The aim is to find the biaxial strain in the (001) plane at which Al6Ni2PtRh3 (P4mm) has a volume per atom of 12.73 Å³, to within 0.01 Å³. Calculations were performed with r2SCAN+rVV10 using the unnamed code. Calculations are available only at the following settings: -2.25, -1.5, -0.75 and 0 %.

Starting at 0 %, the value obtained is 12.86 Å³.

As stretching a crystal usually gives it more volume, and the value obtained so far was too high, the search continued with -0.75 %. The result was 12.82 Å³.

A straight line through the last two runs reaches the target at about -2.44 %. The nearest available setting is -2.25 %, which gives 12.73 Å³.

The result is close enough to 12.73 Å³, so no further runs are needed. The search took three runs.